Which of 10 crystals of space group R3m has a band gap of 1.94 eV, within 0.08 eV, is determined by calculating the band gap of one candidate at a time with PBE+D3(BJ) in GPAW 26.7.0. Structural relaxation preceded the calculations and was carried out with PBEsol. For each candidate, the mean atomic mass is known in advance. The values are as follows.

| candidate | mean atomic mass (u) |
|---|---|
| Ga2SbAs | 84.03 |
| MgAlGa3CdS8 | 44.95 |
| CsKSI3Br3 | 91.61 |
| GaInP2 | 61.62 |
| GaBSb2 | 81.01 |
| Ga2SbP | 73.05 |
| In2SbAs | 106.58 |
| MgAlGa3CdSe8 | 71.76 |
| Rb2SeI3Cl3 | 81.88 |
| MgAlGa3CdO8 | 35.78 |

Within crystals of space group R3m, earlier results associate a higher mean atomic mass mostly with a smaller band gap, which guides the choice.

MgAlGa3CdSe8 is calculated first. Its band gap is 0.66 eV. This is below the target, so a crystal with a lower mean atomic mass is taken next: MgAlGa3CdS8, with a mean atomic mass of 44.95 u. It gives 1.57 eV. The result is too low. The next candidate therefore has a lower mean atomic mass: MgAlGa3CdO8, at 35.78 u, which gives 2.60 eV. The search ends without a match. Given the results so far and the rule that guided the search, the wanted crystal should have a mean atomic mass between 35.78 u and 44.95 u, yet none of the untried candidates falls in that interval. The closest result was that of MgAlGa3CdS8, at 1.57 eV.